## Target volume per atom for Zr3Hf2Ti3Si8 (Pmm2): a search over the pressure

To find the pressure for which the volume per atom of Zr3Hf2Ti3Si8 (Pmm2) is 15.6 Å³ (within 0.1 Å³), I ran a series of PBEsol calculations in VASP 6.6.1. Only 0, 3, 6, 9 and 12 GPa can be used as settings.

A first run at 0 GPa results in 16.4 Å³. I found the value to be too high. As pressure lowers the volume per atom, the next setting to try was 3 GPa, and it gave 16.0 Å³. A straight line through the last two runs reaches the target at about 6.0 GPa. The nearest available setting is 6 GPa, which gives 15.6 Å³. The value is within the tolerance, so the search was complete after three runs.